## Which of the crystals of space group Pm has the wanted minimum direct gap?

The aim is to find, among 13 crystals of space group Pm, a crystal whose minimum direct gap is 1.019 eV within 0.090 eV. We calculate one candidate after another, using PBEsol in VASP 6.6.1.

Earlier calculations provide the mean nearest-neighbour distance of every candidate. We collect them in the following table.

```
candidate	mean nearest-neighbour distance (Å)
Hf5GeN8	1.9918
MgCdSn2O4	2.0826
CrSnO5	1.7931
Si4GePbN8	1.7814
Mg3Zn3W2N8	1.9378
Ga5In3P8	2.3868
HfTi3O8	1.8554
Mg4Te2SeS	2.5671
Mg2Sc2AlGaO8	1.9436
Sc2GaBN4	1.7903
Al2In4SbP5	2.4678
Al2GaAsN4	1.9106
Zn3CdSe4	2.4623
```

To choose the next candidate, we rely on a trend seen in earlier results for crystals of space group Pm: a larger mean nearest-neighbour distance mostly comes with a smaller minimum direct gap. Starting with Mg3Zn3W2N8, we get 3.151 eV. Too high, so we move to a larger mean nearest-neighbour distance and try Al2In4SbP5 (2.4678 Å). Its result is 0.266 eV. From the last two results, a straight line reaches the target at a mean nearest-neighbour distance of about 2.3295 Å. We take Ga5In3P8 (2.3868 Å), the nearest remaining candidate, and get 1.049 eV. Its value matches the target of 1.019 eV within the tolerance, so this is the crystal the search was meant to find.